The change in volume per atom of FeCo (Cmmm) depends on the pressure. Using PET-OMat-S in UPET, we search for the setting that brings it to -3.269 %, within 0.200 %. Each run must use one of the following settings: 2, 4, 6 and 8 GPa.

A first calculation is made at 8 GPa. The result is -4.202 %. An extreme setting was tried first. Its result falls short of the target, which leaves settings on one side only. Next: 4 GPa, with -2.163 %. A linear estimate from the last two runs places the target near 6.2 GPa. We therefore run at 6 GPa, the closest setting available, and obtain -3.193 %. With this value the target of -3.269 % is met within the tolerance, and the search is finished.